## Screening crystals that contain selenium by density

Among 9 crystals that contain selenium, we look for a density of 5.37 g/cm³, with a tolerance of 0.20 g/cm³. The density is calculated with PBEsol+SOC in VASP 6.6.1, one crystal after another.

Each candidate's mean atomic mass is available in advance, as listed below.

```
candidate	structure	mean atomic mass (u)
PbSe	rock salt	143.1
SnPbSe2	R-3m	121.0
Mg4As2Se	P-6m2	46.6
HfSe2	P4_2/nmc	112.1
TeSe	P4/mmm	103.3
MgSe	wurtzite	51.6
GeSe	rock salt	75.8
ZnSe	zinc blende	72.2
CdSe	rock salt	95.7
```

The choice is guided by a trend seen in earlier results for crystals that contain selenium: a higher mean atomic mass mostly means a higher density.

The search begins with PbSe. Its calculated density is 8.44 g/cm³. Since the value is too high, we move to CdSe, which has a lower mean atomic mass (95.7 u). The result is 7.09 g/cm³. The result is above the target. Next is GeSe, with a lower mean atomic mass of 75.8 u, which gives 5.83 g/cm³. A linear estimate from the last two results places the target near a mean atomic mass of 68.5 u. The closest remaining candidate is ZnSe, with 72.2 u. It gives 5.34 g/cm³. The search ends here, since this crystal is the one sought.